**Biaxial strain in the (001) plane as a control on the mean nearest-neighbour distance of Zn2Cd2Te2SeS (Amm2)**

This search looks for the biaxial strain in the (001) plane that brings the mean nearest-neighbour distance of Zn2Cd2Te2SeS (Amm2) to 2.5165 Å within 0.0008 Å. All runs use MACE-MPA-0+D3(BJ) in MACE 0.3.16. The available settings were limited to -2.4, -1.6, -0.8 and 0 %.

A first run is made at 0 % and gives 2.5219 Å. So far the result is too high, and because stretching a crystal usually moves its atoms apart, the search moves to -0.8 %. There the calculation gives 2.5165 Å. That result lies close enough to 2.5165 Å, so no further run is needed.